This search varies the share of Ru replaced by Ir for Ru (hcp). The target is a density of states near the Fermi level of 1.07 states/eV per atom, give or take 0.02 states/eV per atom. The calculations use PBEsol in VASP. We can run at 0, 25, 50, 75 and 100 %. No other settings are possible.

The search begins with a run at 0 %, which gives 0.80 states/eV per atom. The first run sat at the edge of the available settings. Its value came out too low. All remaining candidates lie on one side, and 25 % is next. It yields 0.82 states/eV per atom.

The last step went the right way but not far enough. The next run goes further, to 50 %. It gives 0.92 states/eV per atom. The last change was in the right direction. It was too small, so 75 % comes next. It yields 1.06 states/eV per atom. The tolerance is met, so the search ends. It took four runs in total.